Selecting from crystals of space group P4/mmm on the basis of mean nearest-neighbour distance

Which of 13 crystals of space group P4/mmm has a mean nearest-neighbour distance of 3.10 Å, within 0.03 Å? The mean nearest-neighbour distance is calculated with CHGNet 0.3.0 in the chgnet package for one candidate at a time. Listed below is the mean atomic mass of every candidate, which is known in advance.

```
candidate,mean atomic mass (u)
Hf2SeSF4,68.00
KZr2BiO6,52.65
LaTi2CuO6,39.42
Sr2ScTaO6,49.71
DyIn5Rh,119.93
Sb,121.76
LaZr2CuO6,48.09
LaYV2O6,42.57
Al2NiPt,76.93
CsGaRu2O6,50.08
Sr2ZrSnO6,48.12
LaHf2CuO6,65.54
Sr2ScVO6,36.71
```

The choice is guided by earlier results for crystals of space group P4/mmm: in these, a higher mean atomic mass mostly comes with a larger mean nearest-neighbour distance.

1. Calculated first, Sr2ZrSnO6 gives 2.23 Å.
2. The value falls short, so the choice falls on a higher mean atomic mass: DyIn5Rh (119.93 u) yields 2.91 Å.
3. Too low a result calls for a higher mean atomic mass, and Sb, with 121.76 u, gives 3.12 Å.

So Sb, with 3.12 Å, is the crystal sought, found after three runs.